The search covers 11 crystals that contain boron and seeks a formation energy of -0.67 eV/atom, within 0.03 eV/atom. Each step is one SevenNet-0 calculation in SevenNet. The mean atomic mass of each candidate is already known:

```
candidate	structure	mean atomic mass (u)
Sc2BC2	I4/mmm	24.9
TiNi2B	Heusler	44.0
GaBP2	R3m	35.6
LaCeB4C4	P4/m	37.0
Sc3InBN5	R3m	33.1
ScBN2	Amm2	20.9
Sc9In2SnB3	P-3m1	52.4
Al2GaBP3N	Amm2	30.2
Al3Ga2BN6	Cm	26.3
AlInB4As2P4	P-4m2	38.2
FeCoB2	Pmc2_1	34.1
```

Guide: among crystals that contain boron, earlier results link a higher mean atomic mass with a higher formation energy in most cases.

For TiNi2B, the first candidate, the formation energy is -0.17 eV/atom.

Since the value is too high, the next candidate has a lower mean atomic mass: Al2GaBP3N, with 30.2 u. Result: -0.45 eV/atom.

Too high, so next a crystal with a lower mean atomic mass: Sc2BC2, at 24.9 u. It gives -0.65 eV/atom.

This is the crystal sought, and the search stops here after three runs.